Finding the thickness of a film with (100) faces that gives TiTaS2 (Imm2) the wanted surface energy

The goal is a surface energy of 1.505 J/m², within 0.002 J/m², for TiTaS2 (Imm2). The setting to adjust is the thickness of a film with (100) faces, and each run uses PBE in ABINIT. Runs can only be set up at the following settings: 4.9, 6.6, 8.2 and 9.8 Å.

We start at 9.8 Å and obtain 1.529 J/m².

Since the starting setting was an extreme one and its result came out too high, the search can only move in one direction. Trying 6.6 Å gives 1.504 J/m².

With this, the result is within the tolerance and we stop after two runs.